### Finding the right strain along [0001] under uniaxial stress for the basal-plane lattice thermal conductivity at 300 K of ZnSiN2 (R-3m)

The basal-plane lattice thermal conductivity at 300 K of ZnSiN2 (R-3m) should come to 11.45 W/(m K), within 0.20 W/(m K). The question is which strain along [0001] under uniaxial stress achieves this, and PET-MAD-S 1.6 calculations in UPET settle it. The calculations could be run only at 0, +0.8, +1.6 and +2.4 %.

The search begins at 0 %, which gives 13.53 W/(m K). The first run sat at one end of the range of settings, and its result came out too high. That leaves settings on one side only. The next run, at +0.8 %, gives 12.79 W/(m K).

A linear estimate from the last two runs puts the target near +2.25 %. We run at +2.4 %, the nearest setting. The result is 10.77 W/(m K). The last two runs define a straight line. It hits the target at roughly +1.86 %. At +1.6 %, the nearest setting, the value is 11.89 W/(m K). No setting hits the target. The results for +1.6 % and +2.4 %, two neighbouring settings, bracket 11.45 W/(m K). Both miss by more than the tolerance. The nearest is +1.6 %, which gives 11.89 W/(m K). Drawing a straight line between the two results puts the target at roughly +1.91 %.

The runs are gathered in the table that follows. Their order matches the order in which they were made.

| strain (%) | basal-plane lattice thermal conductivity at 300 K (W/(m K)) |
|---|---|
| 0 | 13.53 |
| 0.8 | 12.79 |
| 2.4 | 10.77 |
| 1.6 | 11.89 |